**A screen of crystals of two elements by maximum zone-centre phonon frequency without LO shift**

We looked among 10 crystals of two elements for one whose maximum zone-centre phonon frequency without LO shift came to 648 cm⁻¹, within 20 cm⁻¹, calculating one candidate after another with r2SCAN in the unnamed plane-wave code. For each candidate, the volume per atom was known from previous calculations. These values are collected in the following table.

```
candidate     structure  volume per atom (Å³)
Ti2Cd            I4/mmm                  18.2
WO2              rutile                  11.0
Ga2Pt      antifluorite                  17.4
Th2Sn            I4/mcm                  31.3
Ta3Al5           P4/mmm                  16.1
Si11Sn             P3m1                  21.2
TaW2               Fmmm                  16.5
HfO2           I4_1/amd                  14.0
Ta2O5              Cmmm                  13.8
NaIn2       cubic Laves                  27.3
```

Earlier results for crystals of two elements showed that those with a larger volume per atom mostly had a lower maximum zone-centre phonon frequency without LO shift, and this guided the choice. The search began with NaIn2, which gave 187 cm⁻¹. That was too low, so the next candidate had a smaller volume per atom: Ta3Al5, with 16.1 Å³. It gave 332 cm⁻¹. The result fell short, so a crystal with a smaller volume per atom came next. Ta2O5, at 13.8 Å³, gave 858 cm⁻¹. The last two points, on a straight line, placed the target at a volume per atom of about 14.7 Å³. Among those left, HfO2 with 14.0 Å³ came closest. Its result was 655 cm⁻¹. With that result, the search had found its crystal after four runs.